At which biaxial strain in the (110) plane does the volume per atom of Cu2ZnSnSe4 (I-42m) come to 23.49 Å³, within 0.03 Å³? We answer this with MACE-MPA-0 calculations in MACE 0.3.16. Runs are available at -2.4, -1.6, -0.8 and 0 % and at no other setting.

The search begins at 0 %, which gives 23.92 Å³. It is known that stretching a crystal usually gives it more volume. As the present result is too high, the search continues with −0.8 % and finds 23.70 Å³. Drawing a straight line through the last two results places the target near −1.56 %. We take −1.6 %, the nearest setting we can use, and obtain 23.50 Å³. The value is close enough to the target, so the search concludes after three runs.